Which of the films that contain iodine has the wanted electron affinity

Aim: among 10 films that contain iodine, find one with an electron affinity of 1.6 eV, within 0.1 eV. Candidates are calculated one by one with r2SCAN in VASP. Structures come from an earlier relaxation with PBEsol. Earlier calculations already provide the band gaps of the candidates, shown here:

| candidate | crystal structure | film | band gap (eV) |
|---|---|---|---|
| CsTlICl(110) | P4mm | 10.2 Å | 3.2 |
| CaICl(111) | – | 8 Å, I at the surface | 4.8 |
| CuI(110) | zinc blende | 18.9 Å | 1.9 |
| Ba3ICl5(10-10) | – | 14 Å, I at the surface | 4.0 |
| Cd2PI(11-20) | R3m | 4.3 Å | 2.6 |
| Cs2SnI6(111) | Fm-3m | 13.3 Å | 0.6 |
| InI(001) | – | 12 Å, In at the surface | 1.7 |
| CsI(001) | rock salt | 7.6 Å | 4.7 |
| AgBiPI(11-20) | R3m | 8.1 Å | 0.9 |
| In3Tl2I5(001) | – | 12 Å, Tl at the surface | 1.8 |

The choice is guided by earlier results for films that contain iodine: a larger band gap has mostly come with a smaller electron affinity. The search starts with AgBiPI(11-20), which gives 4.2 eV. The result is too high. Next comes CsI(001), whose band gap is larger (4.7 eV). It gives 1.0 eV. A straight line through the last two results puts the target at a band gap of about 4.0 eV. Of those left, Ba3ICl5(10-10) comes nearest (4.0 eV) and gives 2.7 eV. Outcome: none. By the search rule and the results so far, the band gap should lie between 4.0 eV and 4.7 eV. No remaining candidate has a band gap in that interval. The nearest value came from CsI(001) (1.0 eV).